I looked for the strain along [0001] under uniaxial stress at which Cd2SeS (P3m1) has a band gap of 0.911 eV, allowing 0.006 eV either way, using revTPSS in VASP 6.6.1. Runs are possible only at the following settings: 0, +1, +2 and +3 %.

A first run at +2 % gave a value of 0.836 eV. The result is too low, but a single run cannot indicate the direction. A second run at 0 % gave 0.913 eV. With this result the target is met within the tolerance, after two runs.